Ba3Ti3O8 (C2/m): reaching a target uniaxial stress by varying the strain along [100] under uniaxial stress

Our aim is a uniaxial stress of 3.40 GPa for Ba3Ti3O8 (C2/m), within 0.40 GPa, by choosing the strain along [100] under uniaxial stress. We find the right setting through PBE calculations done with VASP. For this question, results are available only for -2, -1, +1 and +2 %.

Our starting point is -2 %. There the result is -3.86 GPa. We know that more stretching needs more tensile stress. With the current value too low, this points to +1 % as the next setting, and the run there gives 1.80 GPa. If we draw a straight line through the last two results, it meets the target near +1.8 %. We therefore run at +2 %, the closest available setting, and obtain 3.47 GPa. Since this falls within the tolerance, the search ends after three runs.

Let us collect the runs from this section in one table, keeping the order in which they were done.

```
strain (%)  uniaxial stress (GPa)
-2                          -3.86
1                            1.80
2                            3.47
```